This section determines, by calculation with MACE-MPA-0+D3(BJ) in MACE, the biaxial strain in the (0001) plane that gives ZrTiSe2S2 (P3m1) a volume per atom of 21.610 Å³ to within 0.070 Å³. At settings other than -4.5, -3, -1.5 and 0 %, no runs could be done.

Starting at -1.5 %, one obtains 21.119 Å³. The current result is too low, and stretching a crystal usually gives it more volume. This fixes the side on which the next setting is chosen. At 0 % the calculation gives 21.580 Å³. With this value the tolerance is met, and the search is complete.